Question: at which share of Mg replaced by Cd does the mean nearest-neighbour distance of MgZnSe2 (P3m1) reach 2.453 Å, within 0.001 Å? The answer is obtained from LDA calculations in the unnamed code. Calculations are available only at 0, 33.3, 66.7 and 100 %.

The search begins at 0 % with a result of 2.444 Å. Run 1 was placed at a boundary setting and returned a value below the target. All remaining candidates lie on one side of it. The next run, at 66.7 %, returned 2.455 Å. Since the results at 0 % and 66.7 % bracket the target, 33.3 % is tried next and gives 2.449 Å. No available setting reaches 2.453 Å within the tolerance. The two results that enclose it come from the neighbouring settings 33.3 % and 66.7 %. 66.7 % is the closer one, with 2.455 Å. Linear interpolation places the target at about 56 %.